We want to find the shear strain between [001] and [110] at which LiAl3 (Cu3Au type) has a minimum optical phonon frequency of 192 cm⁻¹, to within 2 cm⁻¹. The calculations use PBE in GPAW. Keep in mind that the runs are limited to 0, +2.25, +4.5 and +6.75 %.

The first run, at 0 %, gives 208 cm⁻¹.

We started at the edge of the range and landed too high. From here the search can only go one way, so we try +2.25 %. This gives 205 cm⁻¹.

Closer, but short of the target, so the next run is at +4.5 %, a bit further. Result: 199 cm⁻¹.

Going by a straight line through the two latest runs, the target sits at about +7.1 %. We run at +6.75 % and obtain 188 cm⁻¹.

Neither +4.5 % nor +6.75 % gives a result within the tolerance, although the target of 192 cm⁻¹ lies between them. Of the two, +6.75 % comes closest with 188 cm⁻¹. Drawing a straight line between the two results, we would reach the target at about +5.9 %.